At which biaxial strain in the (0001) plane does the volume per atom of Mo2SeS3 (P3m1) come to 17.11 Å³, within 0.09 Å³? Calculations with PBE+D3(BJ), run in GPAW 26.7.0, are used to answer this. No settings other than -3, -1.5, 0, +1.5 and +3 % are available for runs.

The search begins at 0 %, which gives 17.82 Å³.

So far the result is too high. It is known that stretching a crystal usually gives it more volume. The next setting was therefore -1.5 %, which gave 17.38 Å³.

A linear estimate from the last two runs puts the target near -2.4 %. The closest setting available is -3 %, which gives 16.95 Å³.

The results of -3 % and -1.5 %, two neighbouring settings, lie on either side of 17.11 Å³. Neither is within the tolerance, so no setting is found. The nearer result is that of -3 %, 16.95 Å³. Interpolating linearly gives an estimate of about -2.4 %.

The runs are collected in the following table, in the order in which they were carried out.

```
strain (%)  volume per atom (Å³)
0                          17.82
-1.5                       17.38
-3                         16.95
```